## Band gap as a selection criterion for crystals that contain gallium

The aim is to identify which of 12 crystals that contain gallium has a band gap of 2.27 eV, within 0.10 eV. The band gap is calculated for one candidate at a time, using GLLB-SC in GPAW. The atomic positions and cell parameters were fixed at the result of a preceding relaxation with r2SCAN.

For all candidates, the mean atomic mass is available in advance. The values are as follows.

| candidate | structure | mean atomic mass (u) |
|---|---|---|
| GaInO3 | R3c | 47 |
| GaAlN2 | P-4m2 | 31 |
| Al3GaSb4 | P-43m | 80 |
| AlGa3P4 | P3m1 | 45 |
| GaTlSe2 | I4/mcm | 108 |
| RbHf2GaO6 | P4/mmm | 61 |
| Ga2Se3 | Cc | 75 |
| Al2GaAs3 | Imm2 | 58 |
| AlGaSbAs | P3m1 | 73 |
| Ga2HgS4 | I-42m | 67 |
| Ga3Sb2P | Imm2 | 81 |
| Al2GaP3 | P3m1 | 36 |

Previous calculations on crystals that contain gallium show a tendency for the band gap to be smaller when the mean atomic mass is higher. This tendency informs the choice of the next candidate.

The first calculation is carried out for GaAlN2 and yields a band gap of 4.56 eV. The target has been exceeded, which calls for a higher mean atomic mass. The next candidate is Ga2HgS4, with 67 u, and the result is 2.67 eV. A linear estimate from the two most recent results puts the target near a mean atomic mass of 75 u. The nearest remaining candidate is Ga2Se3 (75 u), which yields 2.23 eV. The value agrees with the target of 2.27 eV within the tolerance, so this crystal is the one being looked for.